The question addressed here is which of 13 crystals that contain boron has a Debye temperature of 364.93 K, within 20.00 K. The Debye temperature is calculated for one candidate at a time with MACE-MPA-0 in MACE 0.3.16. The following table lists the candidates together with their mean atomic mass, which is already known.

| candidate | structure | mean atomic mass (u) |
|---|---|---|
| NiPd7B4 | Cm | 70.57 |
| HoB2 | P6/mmm | 62.18 |
| In3B2As3P2 | R3m | 65.28 |
| GaB2As2P | P3m1 | 45.36 |
| ScAlGaBN4 | Aem2 | 26.06 |
| LaScB2O6 | R-3 | 30.15 |
| AlB3P2N2 | P3m1 | 18.67 |
| CoNiB | Ima2 | 42.81 |
| LuTiB4 | Immm | 44.35 |
| Fe3CoB4 | Imm2 | 33.71 |
| FePd3B4 | Cm | 52.29 |
| Co21Ni2B6 | Fm-3m | 48.96 |
| SrGaBO4 | Pnma | 33.16 |

For crystals that contain boron, the Debye temperature has been found in most cases to decrease as the mean atomic mass increases, which informs the selection of the next candidate. The first candidate is LaScB2O6, and its Debye temperature comes out at 489.55 K. As the result is too high, LuTiB4 is chosen next, its mean atomic mass of 44.35 u being higher. It produces 843.68 K. For LuTiB4, the result moved away from the target in spite of the rule of thumb. Evidently the mean atomic mass is not all that matters, and further candidates are considered. Since the value exceeds the target, the search turns to a crystal with a higher mean atomic mass, namely NiPd7B4 (70.57 u). The result is 331.41 K. The last two results, taken along a straight line, suggest a mean atomic mass near 68.85 u. Among those not yet calculated, In3B2As3P2 comes closest at 65.28 u. Its result is 258.72 K. The result for In3B2As3P2 moved away from the target, contrary to the rule of thumb, which shows that the mean atomic mass does not determine the outcome alone. The search continues nonetheless. Since the value falls short of the target, the search turns to a crystal with a lower mean atomic mass, namely FePd3B4 (52.29 u). The result is 371.85 K. This crystal thus satisfies the condition of the search, which ends here.